At what strain along [100] under uniaxial stress does CdSe4S (Pmn2_1) get a uniaxial stress of -0.4 GPa, within 0.1 GPa? Calculations with PBE+D3(BJ) in VASP answer that. As for the grid, it covers -1.6, -0.8, +0.8 and +1.6 % and nothing in between, since no other settings could be run.

I began at -1.6 % and got -0.8 GPa.

The value so far is too low. Since more stretching needs more tensile stress, the next setting to try is -0.8 %, which gave -0.4 GPa.

That matches -0.4 GPa within tolerance, so the search is done.